We sought, among 11 crystals of space group P3m1 that contain sulfur, one with a band gap of 1.85 eV, within 0.08 eV. The band gap was calculated for one candidate at a time, using HSE06 in the unnamed plane-wave code. All calculations were performed on structures relaxed beforehand with PBE. The mean atomic mass of each candidate is already known and listed below.

```
candidate,mean atomic mass (u)
Mg2Zn2Cd2Se5S,69.26
Hg3SeS2,124.14
Mg3TeS2,44.11
Zn4Hg4SeS7,85.45
Mg2Cd4Se5S,77.10
Mg2ZnCd3Se5S,73.18
Cd2Hg2SeS3,100.14
Cd3TeS2,88.16
Hg3TeS2,132.25
Cu3SeS2,55.62
Cd3SeS2,80.05
```

Earlier results for crystals of space group P3m1 that contain sulfur show that those with a higher mean atomic mass mostly have a smaller band gap, and this trend guided the choice of candidates.

1. With Cd3SeS2 as the first candidate, the band gap is 1.53 eV.
2. With the value below the target, we turned to Mg2Zn2Cd2Se5S, whose mean atomic mass is lower at 69.26 u, giving 2.01 eV.
3. From the last two results, a straight line meets the target at a mean atomic mass of roughly 72.86 u. Among those left, Mg2ZnCd3Se5S is nearest with 73.18 u, and its result is 1.87 eV.

With this result within the tolerance, the crystal meets the target of 1.85 eV, and no further candidates were examined.